Target: band gap of KTaO3 (cubic perovskite) at 2.07 eV ± 0.01 eV. Variable: biaxial strain in the (111) plane. Method revPBE, program FLEUR. Before the runs, all structures had been relaxed with PBEsol. Runs are available only at 0, +0.8, +1.6 and +2.4 %.

The first calculation, at 0 %, gives 2.26 eV.

Result of the first run is above the target. That run already sat at the limit of the range, so the search can only move one way. +0.8 % gives 2.20 eV.

From a linear fit to the last two runs, target near +2.53 %. Closest setting +2.4 % gives 2.07 eV.

This is within the tolerance around the target of 2.07 eV, so the search ends here after three runs.